Target: a volume per atom of 10.207 Å³ for Si5GeN8 (Pm), within 0.020 Å³, reached by adjusting the biaxial strain in the (010) plane. Method: r2SCAN, in VASP 6.6.1. Calculations are available only at the following settings: -3, -2, -1 and 0 %.

We begin at 0 %, which yields 10.702 Å³. The present result is too high, and stretching a crystal usually gives it more volume. This points to -1 % as the next setting. There the value comes out at 10.536 Å³. The last two runs, joined by a straight line, point to roughly -3.0 %. The closest setting that can be used is -3 %, and it yields 10.215 Å³. The result lies close enough to the target of 10.207 Å³, and the search stops after three runs.